## Finding the biaxial strain in the (0001) plane that sets the maximum zone-centre phonon frequency without LO shift of NaNbS2 (P6_3/mmc)

At which biaxial strain in the (0001) plane does the maximum zone-centre phonon frequency without LO shift of NaNbS2 (P6_3/mmc) reach 415.3 cm⁻¹, within 0.7 cm⁻¹? Calculations with PBE in GPAW 26.7.0 answer this. Only the values -2.25, -1.5, -0.75 and 0 % can be sampled in the calculations.

A first run at 0 % yields 406.2 cm⁻¹. Run one used the outermost setting, and the value came out too low. The remaining settings are all on one side. The search moved to -1.5 %. This run gave 415.1 cm⁻¹. This value is close enough to the target. The search is complete after two runs.